At which biaxial strain in its plane does the film height of HfSiTe (single layer) reach 6.942 Å, within 0.005 Å? I answered this with optB88-vdW calculations in CP2K 2026.2. I have 0, +0.5, +1 and +2 % to choose from when setting up runs, and nothing in between.

Starting at 0 %, I get 7.053 Å.

Since the starting setting was already an extreme one and the result was too high, I could only move in one direction. The next run, with +0.5 %, gives 7.022 Å.

By a straight line through the two latest results the target lies at about +1.79 %. At +2 %, the closest available, I get 6.944 Å.

The target of 6.942 Å is met within the tolerance, and the search stops.

Here are all the runs described above, in the order I made them.

```
strain (%)  height (Å)
0                7.053
0.5              7.022
2                6.944
```